Suppose we need a crystal with an electron affinity of 1.7 eV, within 0.1 eV, and we have 11 films with (10-10) faces to choose from. The electron affinity is calculated with PBE in Quantum ESPRESSO 7.5, one candidate at a time. For each candidate we also know the band gap from previous calculations. These values are collected in the following table.

\begin{tabular}{lrrr}
\hline
candidate & crystal structure & film & band gap (eV) \\
\hline
Na2LiF3(10-10) & P-3m1 & 8.2 Å & 5.14 \\
InSb(10-10) & wurtzite & 4.0 Å & 1.10 \\
ScAl3O6(10-10) & P-3m1 & 8.2 Å & 3.14 \\
AlN(10-10) & P6\_3/mmc & 14.3 Å & 1.75 \\
GaIn5P6(10-10) & P31m & 12.5 Å & 1.17 \\
Al4GaN5(10-10) & – & 14 Å, Ga at the surface & 2.45 \\
MgZn3O4(10-10) & – & 11 Å, Mg at the surface & 1.26 \\
SiGe3(10-10) & P6\_3mc & 10.4 Å, H-capped & 0.79 \\
AlP(10-10) & wurtzite & 16.8 Å & 1.82 \\
CdSn2Te3(10-10) & P-3m1 & 15.5 Å & 0.37 \\
ScAl4N5(10-10) & – & 14 Å, Sc at the surface & 1.64 \\
\hline
\end{tabular}

For films with (10-10) faces, earlier results suggest that a larger band gap usually goes together with a smaller electron affinity. This gives us a useful hint about which candidate to try next.

We begin with ScAl3O6(10-10), whose electron affinity comes out as 3.1 eV.

To bring the value down toward the target, we pick a crystal with a larger band gap, namely Na2LiF3(10-10) with 5.14 eV. It yields 1.7 eV.

Na2LiF3(10-10) meets the target with 1.7 eV, so the search ends after two runs.